Finding, among crystals that contain sulfur, a crystal that meets a required band gap

We seek, among 11 crystals that contain sulfur, a crystal with a band gap of 2.421 eV to within 0.060 eV. Each candidate is calculated in turn with PW91, using Quantum ESPRESSO. The crystal structures used here had been relaxed beforehand with r2SCAN.

For guidance we have the mean atomic mass of each candidate, which is known in advance and given in the following table.

| candidate | structure | mean atomic mass (u) |
|---|---|---|
| Cd6TeSe4S | Cm | 95.83 |
| Tl3AsS3 | R3m | 112.03 |
| Ba2AuSbS4 | Pmmm | 90.20 |
| ZnBeTeS | Cm | 58.51 |
| SnS2 | I-42d | 60.94 |
| Cd3Se2S | Cmc2_1 | 87.87 |
| K2S | antifluorite | 36.75 |
| Tl3AsSeS2 | Cm | 118.74 |
| Pb2TeS | P4/nmm | 143.51 |
| Zn2SeS | P3m1 | 60.45 |
| Tl3AsSe2S | Cm | 125.44 |

Earlier results for crystals that contain sulfur show that those with a higher mean atomic mass mostly have a smaller band gap. This guides the choice among the candidates.

For the first candidate, Ba2AuSbS4, the band gap is found to be 0.000 eV. Since the result falls short of the target, we turn to a lower mean atomic mass and take K2S, with 36.75 u, which gives 2.394 eV. This meets the target 2.421 eV within the tolerance, and the search among the crystals concludes after two runs.